Among 13 crystals of space group Pmmn, the crystal with a minimum direct gap of 3.15 eV, within 0.10 eV, was searched for by calculating candidates individually with HSE06 in VASP. Structural relaxation had been performed separately, using r2SCAN, before the properties were calculated. Below, the candidates are listed together with their previously known mean atomic mass.

```
candidate  mean atomic mass (u)
Ta2O5                     63.13
MgZnO2                    30.42
ScInN2                    46.95
ScAlN2                    24.99
YScN2                     40.47
Rb3AuGe4                  92.99
Cs3AuGe4                 110.78
MgCdO2                    42.18
CaMgO2                    24.10
Cd2SeS                    83.96
Nb2O5                     37.97
K3AuGe4                   75.60
HfTiO4                    48.39
```

For crystals of space group Pmmn, previous calculations indicate that those with a higher mean atomic mass mostly have a smaller minimum direct gap, and the next candidate was chosen on this basis.

The search started with K3AuGe4, yielding 1.40 eV. To raise the value, a candidate with a lower mean atomic mass was selected. ScInN2, with 46.95 u, gave 3.18 eV. This crystal thus satisfies the target of 3.15 eV and concludes the search.